**Search for a chosen minimum direct gap among crystals of three elements**

A minimum direct gap of 1.672 eV, within 0.200 eV, is sought among 15 crystals of three elements. Candidates are calculated one after another with HSE06@PBE in GPAW 26.7.0. The crystal structures had been relaxed with PBEsol before these calculations.

For all candidates, the mean atomic mass is known in advance. The values are as follows.

```
candidate  structure  mean atomic mass (u)
Cs2NaCl3       P-3m1                  65.9
AlGa5Sb6          R3                  92.2
ZnPbS2           R3m                  84.2
Al2GaSb3       I-4m2                  81.5
MgBe2H6         C222                   5.4
Ga3InP4        I-42m                  56.0
ZrSn2N4          R3m                  55.0
LiYO2         P2_1/c                  32.0
NaAgF2          R-3m                  42.2
Si3SnC4         Amm2                  31.4
SiSnSe4           C2                  77.1
GaInO3            R3                  46.5
SiCO4         P6_3mc                  17.3
SrZn2As2       P-3m1                  73.6
CaPbF4        P2_1/m                  53.9
```

For crystals of three elements, earlier results link a higher mean atomic mass with a smaller minimum direct gap in most cases. The choice of the next candidate followed this rule.

The search begins with LiYO2, which gives 5.880 eV.

This lies above the target. A higher mean atomic mass is needed. SiSnSe4 has 77.1 u and gives 1.794 eV.

This crystal is the one sought. The search needed two runs in total.